The minimum direct gap of GaInP2 (P3m1) as a function of the biaxial strain in the (0001) plane

For GaInP2 (P3m1), the goal is a minimum direct gap of 0.43 eV within 0.01 eV, and PBEsol calculations in VASP 6.6.1 are used to find the biaxial strain in the (0001) plane that achieves it. Runs were possible at -2.4, -1.2, 0, +1.2 and +2.4 % and at no other settings, which limits the question to these points.

The search opens with a run at 0 %, which gives 0.61 eV.

The value is too high. Because one run cannot indicate the direction, a second one at +1.2 % is needed, and it gives 0.52 eV.

Drawing a straight line through the last two results places the target near +2.4 %. The run at +2.4 %, the nearest possible setting, gives 0.43 eV.

The value is therefore acceptable, and the search concludes after three runs in total.